# Pressure and the minimum optical phonon frequency of GeSnO4 (Cmmm)

Using SevenNet-l3i5 in SevenNet 0.13.0, I searched for the pressure at which GeSnO4 (Cmmm) has a minimum optical phonon frequency of 113.80 cm⁻¹, within 1.00 cm⁻¹. Calculations are possible at 0, 2.5, 5 and 7.5 GPa only, and at no other setting.

My first run was at 0 GPa, and the result is 122.17 cm⁻¹. At the extreme setting used first, the result was too high. I therefore turned to the remaining side and ran 5 GPa, which gives 104.50 cm⁻¹. Drawing a straight line through the last two points puts the target at about 2.4 GPa. At 2.5 GPa, the closest available setting, the result is 113.75 cm⁻¹. With this result the search is finished, after three runs in total.